I wanted to find the biaxial strain in the (010) plane at which In2Cd3SnO8 (Cm) has a density of 6.67 g/cm³ (tolerance 0.01 g/cm³), so I ran VASP with PBEsol at several settings. I can't choose the setting freely. The runs can be done at -0.8, 0, +0.8 and +1.6 % and at no other values.

The first calculation was at 0 %. It came out at 6.76 g/cm³.

The value so far was too high. Since stretching a crystal usually lowers its density, I knew which side to go to, and the next run at +1.6 % gave 6.67 g/cm³. Close enough to the target, so I stopped here.